### Dependence of the strain normal to the plane of BaO (NiAs type) on biaxial strain in the (0001) plane

Calculations with r2SCAN in the unnamed plane-wave code are used to determine the biaxial strain in the (0001) plane at which BaO (NiAs type) has a strain normal to the plane of 0.208 %, within 0.040 %. Calculations are available only at -1, -0.5, +0.5 and +1 %, so the question can be answered only for these settings.

Starting at −1 %, the calculation returns 0.424 %.

As the result is too high and a crystal that is stretched in a plane usually gets thinner across it, the search moves to +0.5 %. That run gives −0.204 %.

Drawing a straight line through the two most recent results puts the target near −0.48 %. The closest setting that can be used, −0.5 %, yields 0.210 %.

This lies within the tolerance, and the search ends.